Which of 12 crystals of space group Pm has a Young's modulus of 100 GPa, within 10 GPa, is settled here by calculating the candidates one after another with PET-OMAD-S in UPET 0.3.1. Earlier calculations give the volume per atom of each candidate, as listed below.

| candidate | volume per atom (Å³) |
|---|---|
| Al5GaAs5P | 22.437 |
| TaNb2CN2 | 11.490 |
| Mg5Zn5Ag2 | 17.483 |
| TaNb3BiAsP2 | 17.663 |
| Al8As7P | 22.570 |
| TiNb2CN2 | 11.109 |
| Nb5Pt3Si8 | 14.974 |
| InCuAgSn | 19.480 |
| Al3GaSb4 | 28.976 |
| AlIn5Sb4AsN | 28.658 |
| Mg3Cd5Hg2Se8S2 | 26.932 |
| YAlIn2N4 | 14.570 |

Earlier results for crystals of space group Pm show that those with a larger volume per atom mostly have a lower Young's modulus. This guides the choice among the candidates. For Al3GaSb4, the first candidate, the Young's modulus comes out as 68 GPa. With the value too low, Mg3Cd5Hg2Se8S2 follows, having a smaller volume per atom of 26.932 Å³. It gives 38 GPa. The result for Mg3Cd5Hg2Se8S2 moved away from the target, against the rule of thumb, so volume per atom is not all that counts. The search continues. Next comes Al8As7P, chosen for its smaller volume per atom of 22.570 Å³ because the last result was too low, and it yields 94 GPa. Since the result is close enough to the target of 100 GPa, this is the crystal sought, found after three runs.